## Searching films with (001) faces that contain tellurium for a target density of states near the Fermi level

The search covers 10 films with (001) faces that contain tellurium and seeks a density of states near the Fermi level of 0.526 states/eV per atom, within 0.010 states/eV per atom. The density of states near the Fermi level of each candidate is calculated separately with PBEsol in GPAW. Earlier calculations provide the mean nearest-neighbour distance for all candidates. These values are collected below.

```
candidate	crystal structure	film	mean nearest-neighbour distance (Å)
InTe(001)	rock salt	12.3 Å	3.008
Re2Te3Se(001)	–	13 Å, Se at the surface	2.561
MnTe2(001)	Pa-3	6.3 Å	2.569
LaTe(001)	rock salt	6.4 Å	3.187
TeSe(001)	P4/mmm	9.4 Å	2.792
SnTe2(001)	Pa-3	11.2 Å	2.854
Rh3Te4(001)	C2/m	5.9 Å	2.580
CoCuTe4(001)	P2_1/c	9.5 Å	2.513
ReTe2(001)	Pa-3	6.5 Å	2.678
RhTe2(001)	Pa-3	9.6 Å	2.596
```

Among films with (001) faces that contain tellurium, a larger mean nearest-neighbour distance mostly goes with a smaller value of density of states near the Fermi level, according to earlier results. The search makes use of this.

The first candidate is MnTe2(001), with a density of states near the Fermi level of 0.589 states/eV per atom.

To bring the value down, the next candidate is ReTe2(001), with a larger mean nearest-neighbour distance of 2.678 Å. Its result is 0.535 states/eV per atom.

The crystal therefore meets the requirement, and no further candidate is examined.